Finding the strain along [010] under uniaxial stress that gives Ge2N2O (Cc) a chosen volume per atom

Our question is at what strain along [010] under uniaxial stress the volume per atom of Ge2N2O (Cc) reaches 13.49 Å³, allowing a tolerance of 0.01 Å³. To answer it, we run calculations with PBEsol in GPAW. Only -0.5, 0, +0.5 and +1 % are available as settings for the runs, and any answer must be chosen from among them.

Our first calculation, at 0 %, yields 13.46 Å³.

Since the result so far is too low and since stretching a crystal usually gives it more volume, the sensible next step is +1 %. Running it gives 13.52 Å³.

If we draw a straight line through the two most recent results, it meets the target near +0.50 %. We therefore run at +0.5 %, the closest available setting, and get 13.49 Å³.

This is close enough to 13.49 Å³ to count as a match, so no further runs are needed. In total we made three runs.

The following table sums up each run discussed so far, starting with the earliest.

| strain (%) | volume per atom (Å³) |
|---|---|
| 0 | 13.46 |
| 1 | 13.52 |
| 0.5 | 13.49 |